A crystal with a set maximum gap near the Fermi level among sulfur-doped crystals

The task is to find a crystal with a maximum gap near the Fermi level of 0.475 eV, within 0.100 eV, among 13 sulfur-doped crystals. Calculations run one by one with PBEsol in the unnamed plane-wave code. For each candidate, the change in volume per atom is already known from earlier calculations. The values are:

```
candidate      crystal structure                     defect  change in volume (%)
Si2Ge3SnN8                    Pm  S-doped, cell of 28 atoms                 4.298
AuO                       P2_1/c  S-doped, cell of 32 atoms                 2.047
ScAlN2                      C2/m  S-doped, cell of 48 atoms                 2.352
PbTe                   rock salt  S-doped, cell of 32 atoms                -0.986
Sr3MoO6                   P2_1/c  S-doped, cell of 40 atoms                 2.091
Sr3Al2O6                  I4/mmm  S-doped, cell of 44 atoms                 3.726
Ca3SiO5                      R3m  S-doped, cell of 27 atoms                 5.118
Ba2ZrO4                   I4/mmm  S-doped, cell of 35 atoms                 4.152
Al3InSb2As2                   C2  S-doped, cell of 32 atoms                -1.665
MgCu2SiSe4                Pmn2_1  S-doped, cell of 32 atoms                -1.074
La2MgHfO6                 P2_1/c  S-doped, cell of 40 atoms                 2.944
Y3ScAl4In4N12               P3m1  S-doped, cell of 24 atoms                 4.556
LaCuO2                      R-3m  S-doped, cell of 32 atoms                 3.007
```

Guide for this search: among sulfur-doped crystals, those with a larger change in volume per atom mostly have a larger maximum gap near the Fermi level. This comes from earlier results.

Starting candidate: S-doped LaCuO2, with 2.225 eV.

Too high. So the next pick has a smaller change in volume per atom. S-doped PbTe, with -0.986 %, gives 0.528 eV.

The target was 0.475 eV. This crystal meets it. No further candidates are needed.